Using PBE in VASP 6.6.1, we calculate the net spin moment per atom of 10 crystals that contain ruthenium one by one until a value of 0.733 μB, within 0.030 μB, turns up.

The candidates and their density of states near the Fermi level, as found in earlier calculations, are these:

```
candidate,structure,DOS within 0.2 eV of the Fermi level (states/eV per atom)
ScRu2BiO6,R3,0.6
Co3RuN,C2,1.3
Sc2Fe3Ru3C2,P-4m2,0.9
RbLaRu2O6,P4/mmm,0.7
Co2CuRu,P-6m2,1.0
Ta2CrRuN4,P3m1,0.4
La2AlRuO6,I4/m,0.4
ScRuBi2O6,R3,0.5
CrRuCN,R3m,0.8
Co2AgRu,P3m1,1.0
```

Earlier results for crystals that contain ruthenium point to a trend. A higher density of states near the Fermi level mostly comes with a larger net spin moment per atom, so we pick candidates accordingly.

1. For Sc2Fe3Ru3C2, the first crystal calculated, the net spin moment per atom is 0.235 μB.
2. Because the result is too low, Co2CuRu is calculated next. Its density of states near the Fermi level of 1.0 states/eV per atom is higher, and it yields 0.650 μB.
3. That's too low, so next is a crystal with a higher density of states near the Fermi level: Co3RuN, at 1.3 states/eV per atom. It gives 0.746 μB.

The value is within the tolerance, so the search ends with this crystal after three runs.